Calculations with PET-OMat-S in UPET were performed for one candidate at a time, to identify which of 8 crystals of space group P4mm has a maximum zone-centre phonon frequency without LO shift of 363.6 cm⁻¹ within 20.0 cm⁻¹. Earlier calculations give the following values of the mean nearest-neighbour distance for the candidates.

| candidate | mean nearest-neighbour distance (Å) |
|---|---|
| TiCoAg2 | 2.6402 |
| TiTaNb2N4 | 2.1889 |
| YScIn2N4 | 2.2736 |
| CaIn2Si2 | 2.8093 |
| SrHfSb2Se2 | 2.8936 |
| TiTaNb2 | 2.8493 |
| MnFeNi9Pd | 2.4975 |
| Al3CoNiRh | 2.5083 |

Within crystals of space group P4mm, earlier results link a larger mean nearest-neighbour distance to a lower maximum zone-centre phonon frequency without LO shift in most cases. The candidates were chosen on this basis.

For SrHfSb2Se2, the first candidate, the calculated maximum zone-centre phonon frequency without LO shift is 174.7 cm⁻¹.

The result is too low. The next candidate, TiCoAg2, has a smaller mean nearest-neighbour distance (2.6402 Å) and gives 255.3 cm⁻¹.

Linear estimate: a mean nearest-neighbour distance of about 2.2997 Å. Nearest remaining candidate: YScIn2N4, with 2.2736 Å. Result: 594.1 cm⁻¹.

A straight line through the last two points reaches the target at a mean nearest-neighbour distance of about 2.5230 Å. Among the candidates not yet calculated, Al3CoNiRh (2.5083 Å) is closest and yields 372.9 cm⁻¹.

With this result within the tolerance, the search is complete. It required four runs.